Among 13 films with (001) faces, we seek one with an electron affinity of 2.235 eV ± 0.100 eV, computing candidates in turn with PBE using Quantum ESPRESSO 7.5.

Each candidate's band gap, taken from earlier calculations, is listed in the table.

| candidate | crystal structure | film | band gap (eV) |
|---|---|---|---|
| TeO2(001) | P2_12_12_1 | 13.2 Å | 3.00 |
| SrCuO2(001) | Cmcm | 4.0 Å | 0.42 |
| VMnO4(001) | P2_1/c | 4.9 Å | 0.90 |
| NaBr(001) | rock salt | 6.0 Å | 4.28 |
| BaO2(001) | I4/mmm | 3.5 Å | 2.75 |
| Si(001) | C2/m | 4.7 Å, H-capped | 1.84 |
| TiWO4(001) | P2_1/c | 5.0 Å | 0.39 |
| PtSiS(001) | P2_13 | 11.7 Å | 0.57 |
| MgHf2O5(001) | Cmcm | 5.2 Å | 3.24 |
| NaSb(001) | P2_1/c | 16.7 Å | 0.68 |
| TaAlO4(001) | P2/c | 4.9 Å | 2.76 |
| RbH(001) | rock salt | 9.0 Å | 2.73 |
| NaTaO3(001) | Pnma | 8.3 Å | 2.34 |

Guided by earlier results, in which films with (001) faces with a larger band gap mostly show a smaller electron affinity, the search proceeds accordingly.

Si(001) is tried first, with an electron affinity of 3.424 eV. This is too high, so a crystal with a larger band gap follows: TeO2(001) (3.00 eV), giving 3.931 eV. The step to TeO2(001) went the wrong way, showing that the band gap is not all that counts. We continue. Since the value lies above the target, we turn to NaBr(001), whose band gap is larger at 4.28 eV. It gives 2.251 eV. This crystal is the one sought, and the search ends.